# Finding a target effective hole mass among crystals of space group C2/m

Among 11 crystals of space group C2/m, one is sought whose effective hole mass lies within 0.100 mₑ of 2.339 mₑ. Candidates are calculated one after the other, using mBJ in VASP 6.6.1. The geometries used here come from an earlier relaxation with PBE.

For each candidate, the band gap is known from earlier calculations. The values follow.

| candidate | band gap (eV) |
|---|---|
| Al2Ga2SnO8 | 4.46 |
| LuScO3 | 5.12 |
| HfTi2SiO8 | 2.84 |
| CsLiAu2S2 | 3.13 |
| YGaO3 | 4.92 |
| CsLi2AuS2 | 3.79 |
| Bi4PIO4 | 1.01 |
| ScInN2 | 2.63 |
| KPS3 | 2.88 |
| Al2O3 | 6.32 |
| SiGeSn2O8 | 2.69 |

Among crystals of space group C2/m, those with a larger band gap mostly have a larger effective hole mass. The search uses this as a guide.

1. The search starts with Bi4PIO4. The result is 0.856 mₑ.
2. Below the target. The search turns to CsLiAu2S2, whose band gap is 3.13 eV, a larger value. Its result is 1.481 mₑ.
3. By a straight line through the last two results, the target lies at a band gap of about 6.04 eV. Among those not yet calculated, Al2O3 is closest, with 6.32 eV. Its result is 4.275 mₑ.
4. A straight line through the last two results puts the target at a band gap of about 4.11 eV. Of the candidates left, CsLi2AuS2 comes nearest, with 3.79 eV. It gives 2.401 mₑ.

The crystal meets the target. No further candidates are needed.